We look for the share of P replaced by Br at which ZnSnP2 (I-42d) has a distance to the site's neighbours of 2.8291 Å, within 0.0040 Å, using HSE06 in the unnamed code. Only the settings 0, 5, 12.5 and 25 % are available for runs.

The first run, at 12.5 %, gives 2.8414 Å. We are above the target and cannot yet tell which way to move, so we run at 0 %. The result is 2.4567 Å. The target lies between the results at 0 % and 12.5 %, so we try 5 %, which lies between them. It gives 2.8319 Å. That is close enough to the target of 2.8291 Å, and the search stops. An interpolation between the runs puts the exact value of 2.8291 Å at about 4.96 %.

All of the runs mentioned so far are collected below in the order they were made.

```
share replaced (%),mean distance to neighbours (Å)
12.5,2.8414
0,2.4567
5,2.8319
```